We have 12 crystals that contain scandium. We want one whose mean nearest-neighbour distance is 2.24 Å, give or take 0.03 Å. The mean nearest-neighbour distance comes from PBEsol calculations in SIESTA, one crystal after another. The mean atomic mass is already known for each candidate. The table lists it.

```
candidate   structure  mean atomic mass (u)
ScNbH2           Pmmm                 34.97
MgScNO         P4/mmm                 24.82
ScCuS2          I-42d                 43.16
ScOF             R-3m                 26.65
LaScO3           R-3c                 46.37
YSc3InN5           Cm                 40.86
ScAuSn       P6_3/mmc                120.21
ScNbGe2O6        Amm2                 37.91
Sc6AlInN8        Pmm2                 32.72
Sc2AlGa2N5       R-3m                 32.64
ScAlCdCu        F-43m                 61.97
ScH2         fluorite                 15.66
```

Earlier results for crystals that contain scandium give a useful rule. A higher mean atomic mass mostly comes with a larger mean nearest-neighbour distance. So the mean atomic mass guides the choice. We calculate ScOF first. It gives 2.15 Å. Too low. We move to a higher mean atomic mass and pick ScNbH2, whose mean atomic mass is 34.97 u. This gives 1.93 Å. The result for ScNbH2 moved away from the target. This goes against the rule of thumb. So mean atomic mass is not all that counts. The search goes on. Since the result is too low, we choose a crystal with a higher mean atomic mass. This is ScAlCdCu, at 61.97 u. Its result is 2.80 Å. A straight line through the last two results puts the target at a mean atomic mass of about 44.59 u. Of the remaining candidates, ScCuS2 comes nearest (43.16 u). It gives 2.34 Å. From a straight line through the two most recent points, a mean atomic mass of about 39.07 u is expected to meet the target. Among those left, ScNbGe2O6 (37.91 u) is nearest, and its result is 1.93 Å. The result is below the target. Next: a crystal with a higher mean atomic mass, namely YSc3InN5 (40.86 u). Result: 2.23 Å. This crystal meets the target of 2.24 Å. The search ends after six runs.